Search over share of Pt replaced by Cu for a target lattice parameter a in Pt (fcc)

The question was at which share of Pt replaced by Cu the lattice parameter a of Pt (fcc) reaches 3.67 Å, within 0.02 Å. We answered it with PBEsol calculations in VASP. The possible settings were 0, 25, 75 and 100 %, and runs were restricted to these.

The search began at 100 %. The result was 3.57 Å. After the first run at the end of the range gave too low a value, the only settings left were on one side of it. We ran 25 % next. The result was 3.84 Å.

A linear estimate from the last two runs gave about 72 %. At 75 %, the nearest available setting, the result was 3.67 Å. With that, the target was met and the search was closed.